Aim: find the pressure at which MoTeS (R3m) has a lattice parameter a of 3.3139 Å, within 0.0020 Å. Calculations with PBE+D3(BJ) in VASP. Settings that can be run are limited to 0, 1, 2 and 4 GPa.

Run 1, at 0 GPa, gives 3.3240 Å. Value too high at this point. Because pressure usually shortens the lattice parameters, the correction points toward 2 GPa. Run at 2 GPa: 3.3031 Å. A straight line through the last two runs reaches the target at about 1.0 GPa. Nearest available setting 1 GPa: 3.3133 Å. The target was 3.3139 Å, and this result is within tolerance. Done.